Adjusting strain along [0001] under uniaxial stress to set the volume per atom of Zn2Cd5HgSe8 (P3m1)

Calculations with PBE in VASP were used to find the strain along [0001] under uniaxial stress at which the volume per atom of Zn2Cd5HgSe8 (P3m1) came to 28.174 Å³, to within 0.020 Å³. Runs were available for -2, -1, 0, +1 and +2 %, and only for these.

A first run was made at 0 %. It gave 28.386 Å³.
-1 % was run next and gave 28.278 Å³. It lay on the side indicated by physics, since stretching a crystal usually gives it more volume and the value so far had been too high.
A linear estimate from the last two runs put the target at about -2.0 %. The run was made at -2 %, the closest setting available, and gave 28.172 Å³.
This was within the tolerance, and the search ended after three runs.